## Finding the strain along [100] under uniaxial stress that gives Al2SbAs (P-4m2) the wanted band gap

The question addressed here is at which strain along [100] under uniaxial stress the band gap of Al2SbAs (P-4m2) reaches 0.85 eV, within 0.01 eV, and calculations with VASP at the r2SCAN level are used to answer it. It should be kept in mind that the available settings are limited to -3, -2, -1 and 0 %.

Starting at 0 %, one obtains 1.05 eV. A value that is too high at the very end of the range leaves only the settings on one side to be tried, and the search accordingly moved to -2 %, where the result was 0.93 eV.

A linear estimate based on the two latest runs gives roughly -3.3 %, and the calculation at the closest available setting, -3 %, returns 0.85 eV. As this result falls within the tolerance around the target of 0.85 eV, the search stopped at this point.

Each of the calculations discussed above is listed in the table that follows, in the order in which it was run.

| strain (%) | band gap (eV) |
|---|---|
| 0 | 1.05 |
| -2 | 0.93 |
| -3 | 0.85 |